In this section, 9 crystals that contain indium were searched for one with an effective hole mass of 0.448 mₑ to within 0.020 mₑ. The runs were made one after another with PBEsol in Quantum ESPRESSO.

The minimum direct gap of each candidate was known from earlier calculations and is listed in the following table.

```
candidate	minimum direct gap (eV)
InAlN2 (C2)	0.98
NaInSe2 (R-3m)	1.23
Sc3GaIn2N6 (Cm)	1.66
AlGa4InN6 (Cm)	1.40
Ba3In2O5F2 (I4/mmm)	2.72
Sc3AlIn3N7 (Cm)	1.33
GaIn2P3 (Imm2)	0.79
Y6ScInN8 (C2/m)	0.67
Ga2In3P5 (C2)	0.95
```

In choosing among the candidates, use was made of earlier results for crystals that contain indium: those with a larger minimum direct gap had mostly shown a larger effective hole mass.

1. The first candidate was Sc3AlIn3N7, whose effective hole mass came out at 0.725 mₑ.
2. Too high a value led to GaIn2P3, whose minimum direct gap of 0.79 eV was smaller. The calculation gave 0.144 mₑ.
3. A straight line through the two most recent results met the target at a minimum direct gap of about 1.07 eV. Since InAlN2 came nearest with 0.98 eV, it was taken next and gave 0.338 mₑ.
4. By a linear estimate through the last two results, the target lay at a minimum direct gap of about 1.09 eV. Of those not yet calculated, NaInSe2, at 1.23 eV, came closest. It gave 0.583 mₑ.

The search concluded after four runs without identifying the crystal. The interval from 0.98 eV to 1.23 eV was where its minimum direct gap should have fallen, as judged from the results and the rule that had directed the search. None of the untried candidates had a value in that range. The closest value recorded was 0.338 mₑ, belonging to InAlN2.